Among 12 crystals that contain cobalt, we look for one whose formation energy comes to -1.8223 eV/atom, allowing 0.0300 eV/atom either way. We calculate the formation energy with r2SCAN in VASP, one crystal at a time.

For each candidate, the mean atomic mass is already available. The table below lists it.

| candidate | structure | mean atomic mass (u) |
|---|---|---|
| TaCo6W | P4/mmm | 89.80 |
| ZrCoRuSi2 | I-4m2 | 61.48 |
| Co2IrSn3 | Cmmm | 111.04 |
| LaGa5Co | P4/mmm | 78.07 |
| MgCo2O4 | Pmmn | 29.45 |
| Al7CoCu4 | Cmm2 | 41.83 |
| Co3Pt2Si10 | I4/mmm | 56.52 |
| CoRu4Mo3 | C2 | 93.88 |
| Al5CoCu | Cm | 36.77 |
| CoIrSi2 | Pmn2_1 | 76.83 |
| Co3PtRuSi10 | Imm2 | 50.25 |
| Fe3Co2Ni | P-3m1 | 57.35 |

Let us use what is already known about crystals that contain cobalt. For these crystals, earlier results show that a higher mean atomic mass mostly comes with a higher formation energy, and this helps us decide which candidate to try. The first candidate is Co3Pt2Si10. Its formation energy comes out as -0.4436 eV/atom. To bring the value down, a crystal with a lower mean atomic mass is needed. MgCo2O4, with a mean atomic mass of 29.45 u, gives -1.8029 eV/atom. We can stop here: this crystal meets the target of -1.8223 eV/atom.